We search 8 sheets that contain antimony for an energy above the bulk of 0.41 J/m² within 0.01 J/m², running vdW-DF-cx in SIESTA for one candidate after another. The table lists the mean nearest-neighbour distance of each candidate, taken from earlier calculations.

| candidate | form | mean nearest-neighbour distance (Å) |
|---|---|---|
| BiSbBr6 | single layer | 2.86 |
| GeSb2Te2Se2 | single layer | 2.88 |
| GeSb2Te3Se | single layer | 2.94 |
| YBi2SbS6 | 2 layers | 2.70 |
| GeSnSb4Te8 | single layer | 3.03 |
| In2BiSb | single layer | 2.99 |
| SnBiSbTe4 | 2 layers | 3.10 |
| ScGeSbSe4 | single layer | 2.71 |

The choice of candidate follows a trend seen in earlier results for sheets that contain antimony: a larger mean nearest-neighbour distance mostly comes with a higher energy above the bulk.

The first candidate is YBi2SbS6, with an energy above the bulk of 0.34 J/m². Below the target, so the search turns to a larger mean nearest-neighbour distance. ScGeSbSe4, at 2.71 Å, yields 0.35 J/m². Since the value is too low, we choose BiSbBr6, whose mean nearest-neighbour distance is larger at 2.86 Å. The result is 0.21 J/m². For BiSbBr6, the result moved the wrong way. The mean nearest-neighbour distance is evidently not the only factor. Since the value is too low, we choose GeSnSb4Te8, whose mean nearest-neighbour distance is larger at 3.03 Å. The result is 0.41 J/m². This crystal meets the target of 0.41 J/m² within tolerance, so the search stops.